# Strain along [100] under uniaxial stress as a means of setting the volume per atom of SiGeO4 (Cmmm)

Using VASP with r2SCAN, we determine the strain along [100] under uniaxial stress at which the volume per atom of SiGeO4 (Cmmm) comes to 8.61 Å³, allowing a tolerance of 0.01 Å³. Runs are limited to 0, +1, +2 and +3 %, and no intermediate settings are available.

Starting at 0 %, we obtain 8.55 Å³.

So far the value is too low. It is known that stretching a crystal usually gives it more volume. The search therefore moves to +2 %, which gives 8.68 Å³.

From the last two runs, a linear estimate puts the target at roughly +0.9 %. The run at +1 %, the nearest available setting, gives 8.61 Å³.

This lies within the tolerance, and the search is complete after three runs in total.